# Selecting among crystals that contain aluminium by their effective hole masses

I ask which of 14 crystals that contain aluminium has an effective hole mass of 1.424 mₑ, within 0.050 mₑ, and calculate the effective hole mass one candidate at a time with PBEsol in Quantum ESPRESSO. The minimum direct gap of each candidate is known from earlier calculations and is listed in the table below.

```
candidate,structure,minimum direct gap (eV)
ScAl2In3N6,P31m,1.3
La2YAlO6,R-3,4.4
Sc3AlIn2N6,Cm,1.5
Al5GaN6,R3,3.7
BaTiAl2O6,R32,1.7
GaAlN2,P4/nmm,2.2
SrHfAl2O6,I-42m,3.3
Al3In2AsP4,R3m,1.5
CaZrAl2O6,P4/mmm,2.4
AlGa2P2N,Imm2,0.4
BaAlPO3F2,P-62c,0.5
ScAl3O6,P-3m1,4.2
AlIn2SbP2,I-4m2,0.4
Al3Ga2In2Sb7,I-4m2,0.4
```

Among crystals that contain aluminium, a larger minimum direct gap has mostly gone with a larger effective hole mass in earlier results, and I rely on this to choose among the candidates.

AlGa2P2N is calculated first and gives 0.212 mₑ.

The result falls short of the target. I therefore choose CaZrAl2O6, whose minimum direct gap is larger at 2.4 eV, and obtain 0.766 mₑ.

With the result below the target, I move to SrHfAl2O6, whose minimum direct gap of 3.3 eV is larger. The calculation gives 0.977 mₑ.

Since the value is too low, the next candidate should have a larger minimum direct gap. I take ScAl3O6 (4.2 eV), which yields 0.814 mₑ.

The result for ScAl3O6 moved away from the target, against the rule of thumb, so the minimum direct gap is not all that matters. With the result below the target, I move to La2YAlO6, whose minimum direct gap of 4.4 eV is larger. The calculation gives 1.390 mₑ.

This crystal matches the target of 1.424 mₑ within the tolerance, so it is the one I was looking for. The search took five runs.